### Which of the crystals that contain gallium meets a target band gap

The task is to find which of 9 crystals that contain gallium has a band gap of 2.069 eV, to within 0.070 eV. Calculations with LDA in GPAW 26.7.0 give the band gap of one candidate at a time. Before these calculations, the crystal structures had been relaxed with PBE+D3(BJ).

The table below lists the mean atomic mass of each candidate, which is already known.

```
candidate           mean atomic mass (u)
AlGa3B2N6 (P-6m2)                  28.48
LiGaSe2 (P-6m2)                    58.65
Al2GaBN4 (Pmm2)                    23.82
Ga2In6Se5S3 (P3m1)                 82.46
GaS (R3m)                          50.89
Ga3InSe4 (Pm)                      79.98
Ga4As2PN (Pmm2)                    59.21
Ga4GeTe7 (P-3m1)                  103.73
GaInS2 (P-3m1)                     62.17
```

For crystals that contain gallium, earlier results link a higher mean atomic mass to a smaller band gap in most cases, and the search relies on this link.

1. First in line is AlGa3B2N6, with a calculated band gap of 1.686 eV.
2. Too low, so we pick a crystal with a lower mean atomic mass. The choice is Al2GaBN4, at 23.82 u, which gives 2.042 eV.

This crystal is the one the search looks for, so the search ends.